We search 10 crystals that contain aluminium for a band gap of 3.4 eV, within 0.2 eV, calculating one candidate at a time with r2SCAN in the unnamed code. Earlier calculations give the volume per atom for every candidate, as shown in the following table.

```
candidate    structure  volume per atom (Å³)
AlSe2           P6/mmm                 21.47
Y2AlN3          I4/mmm                 13.03
AlN          rock salt                  8.23
AlNi         CsCl type                 11.74
Al2GaN3          P-4m2                 10.74
Hf6Al2O15           P2                 11.21
GaAlAs2          P-4m2                 22.83
AlNi       zinc blende                 18.72
Ti3Al            Fm-3m                 16.58
Ga3AlN4             Pm                 11.13
```

For crystals that contain aluminium, earlier results indicate that the band gap is mostly smaller where the volume per atom is larger. The choice of candidates follows this.

A first calculation for AlNi (CsCl type) gives 0.0 eV.

Being below the target, this calls for a smaller volume per atom. Al2GaN3, at 10.74 Å³, gives 3.5 eV.

The crystal matches the target value 3.4 eV within the tolerance, which ends the search.